Question: at which pressure does the change in volume per atom of Al4Ni5Cu3 (P3m1) reach −7.2 %, within 0.3 %? We answer it with calculations using PBEsol in GPAW. The available settings are 5, 10, 15 and 20 GPa. There are no runs at any other setting.

We start at 5 GPa. That gives −2.7 %.
We started at one end of the settings and landed too high. So the search continues on the only side left, with 15 GPa, giving −7.1 %.
That is close enough to −7.2 %, within the tolerance, so the search ends after two runs.